## The mean nearest-neighbour distance of crystals of three elements: a screening study

This search looks among 11 crystals of three elements for a mean nearest-neighbour distance of 1.4930 Å within 0.0400 Å. Candidates are taken one by one, and each is calculated with MACE-MPA-0 in MACE 0.3.16. Each candidate is listed with its mean atomic mass, which is known beforehand.

```json
[
  {"candidate": "B3SbP2", "structure": "Imm2", "mean atomic mass (u)": 36},
  {"candidate": "TaNbP2", "structure": "Pc", "mean atomic mass (u)": 84},
  {"candidate": "MnCdTe2", "structure": "R3m", "mean atomic mass (u)": 106},
  {"candidate": "ZrHf3O8", "structure": "Pm-3m", "mean atomic mass (u)": 63},
  {"candidate": "ZrTa4C5", "structure": "Immm", "mean atomic mass (u)": 88},
  {"candidate": "NbVO4", "structure": "Pmma", "mean atomic mass (u)": 35},
  {"candidate": "ZrTeO", "structure": "half-Heusler", "mean atomic mass (u)": 78},
  {"candidate": "TaAsTe4", "structure": "Cmmm", "mean atomic mass (u)": 128},
  {"candidate": "ScNO4", "structure": "I4_1/amd", "mean atomic mass (u)": 20},
  {"candidate": "CuAu3Sn4", "structure": "Pmma", "mean atomic mass (u)": 141},
  {"candidate": "Sc2GaP3", "structure": "P-6m2", "mean atomic mass (u)": 42}
]
```

We can use a trend from earlier results for crystals of three elements: those with a higher mean atomic mass mostly show a larger mean nearest-neighbour distance.

Starting with TaNbP2, we obtain 2.5063 Å. This is too high, so we move to a crystal with a lower mean atomic mass: ScNO4, with 20 u. It gives 1.5171 Å. With this result inside the tolerance, the search stops here, after two runs.